Among 12 films that contain nitrogen, I wanted one with a minimum direct gap of 1.0 eV, to within 0.1 eV. The minimum direct gap was calculated with PBE in VASP for one candidate at a time.

For each candidate, the mean nearest-neighbour distance from earlier calculations is as follows.

| candidate | crystal structure | film | mean nearest-neighbour distance (Å) |
|---|---|---|---|
| GeSnN2(010) | Ima2 | 7.8 Å | 1.924 |
| Ga2InN3(100) | Cmc2_1 | 10.0 Å | 1.954 |
| Ge2SiN4(010) | P2_1/m | 6.1 Å | 1.735 |
| AlGaPN(11-20) | P3m1 | 10.6 Å | 2.000 |
| Sc3InN4(010) | C2/m | 8.1 Å | 2.157 |
| LiNO2(100) | Imm2 | 9.9 Å | 1.447 |
| In3SbAsN(11-20) | P3m1 | 6.3 Å | 2.454 |
| AlN(0001) | P6_3/mmc | 10.4 Å | 1.913 |
| Al2GaInN4(100) | I-4 | 11.5 Å | 1.897 |
| YN(001) | rock salt | 9.8 Å | 2.351 |
| Ti2N2O(010) | Cmc2_1 | 6.1 Å | 1.809 |
| In2AsN(110) | – | 9 Å, N at the surface | 2.324 |

I chose the next candidate using a trend from earlier results for films that contain nitrogen: where the mean nearest-neighbour distance is larger, the minimum direct gap is mostly smaller.

First candidate: AlGaPN(11-20), with 0.4 eV. That is too low, so next is a crystal with a smaller mean nearest-neighbour distance: Ti2N2O(010), with 1.809 Å. It gives 2.1 eV. Drawing a straight line through the last two results points to a mean nearest-neighbour distance near 1.933 Å. I ran GeSnN2(010), with 1.924 Å, and got 1.9 eV. To bring the value down I chose Ga2InN3(100), with a larger mean nearest-neighbour distance (1.954 Å). It gives 1.2 eV. After four runs, the search ends without a match. Going by the results so far and the rule I used to pick candidates, the crystal I am after should have a mean nearest-neighbour distance between 1.954 Å and 2.000 Å, but none of the untried candidates falls in that range. The closest I got was Ga2InN3(100), at 1.2 eV.